The strain along [001] under uniaxial stress is sought at which Ba2ZrPbO6 (P4/mmm) has a mean nearest-neighbour distance of 2.2803 Å within 0.0010 Å. Each run is an r2SCAN calculation in the unnamed code. Settings other than -1, 0, +1 and +2 % are not available.

The first run, at +1 %, gives 2.2867 Å. The value so far is too high. Since stretching a crystal usually moves its atoms apart, the next setting is 0 %, which gives 2.2824 Å. The change went the right way but not far enough. At -1 %, further on, the result is 2.2775 Å. The search ends without a match. Settings -1 % and 0 % are neighbours whose results bracket 2.2803 Å, yet both fall outside the tolerance. Closest is 0 %, at 2.2824 Å, and a straight line between the two results meets the target near -0.4 %.